Searching among crystals of three elements for a target elastic constant C33

The task is to find, among 11 crystals of three elements, one whose elastic constant C33 is 360 GPa to within 10 GPa. Each candidate is calculated in turn with PET-MAD-S 1.6+D3(BJ) in UPET.

From earlier calculations we already know the volume per atom of every candidate. These values are collected in the following table.

```
candidate         volume per atom (Å³)
GaInSb2 (P-4m2)                 31.374
KAgTe (P4/nmm)                  29.319
ZnPbSe2 (R3m)                   28.803
Mg2BrCl3 (P3m1)                 23.119
YSc4N5 (I4/m)                   11.833
HfSiC2 (P6_3mc)                 12.982
Al8As5P3 (R3m)                  21.679
Ga4Se3S (P-6m2)                 23.564
ZnCd2Cl6 (P-3m1)                23.457
Si3Sn3N8 (P-6)                  12.994
Sc4AlN5 (I4/mmm)                10.608
```

The search is guided by a trend seen in earlier results for crystals of three elements, where a larger volume per atom mostly goes with a lower elastic constant C33.

The first candidate is GaInSb2, and its elastic constant C33 comes out as 68 GPa. Since we are below the target, we move to a smaller volume per atom. The candidate is Al8As5P3 (21.679 Å³), and it gives 150 GPa. That is too low, so we turn to a crystal with a smaller volume per atom: YSc4N5, with 11.833 Å³. It gives 396 GPa. From the last two results, a straight line suggests a volume per atom of roughly 13.274 Å³. Among the candidates still open, Si3Sn3N8 is closest with 12.994 Å³. It gives 361 GPa. This crystal meets the target of 360 GPa within the tolerance, so it is the one we were looking for. The search took four runs.